This search targets a minimum direct gap of 5.273 eV, within 0.010 eV, for RbCl (CsCl type). The variable is the biaxial strain in the (110) plane, and PBE calculations in Elk 10.4.9 supply each value. The structures we use had previously been relaxed with a different method, PBEsol. We restrict the runs to -2.4, -1.2, 0, +1.2 and +2.4 %, and no intermediate settings are computed.

A first run at 0 % returns 5.239 eV. The value lies below the target. One run alone does not reveal the direction, so we try −2.4 % next and obtain 5.310 eV. The linear estimate from the last two runs points to about −1.1 %. We run the nearest available setting, −1.2 %, and obtain 5.277 eV. This meets the target of 5.273 eV within the tolerance, so no further runs are needed.